The question is at which pressure the lattice parameter a of Rh (fcc) reaches 3.779 Å, within 0.003 Å. We answer it with GFN1-xTB calculations in tblite. Any run has to use one of 0, 3, 6 and 12 GPa. Settings in between are not available.

Starting from 0 GPa, we obtain 3.849 Å. The current value is too high, and pressure usually shortens the lattice parameters. So the next run uses 6 GPa. The result is 3.812 Å.

A linear estimate through the last two runs points to about 11.4 GPa. We run the nearest setting, 12 GPa, and obtain 3.780 Å. That is inside the tolerance. No further runs are needed.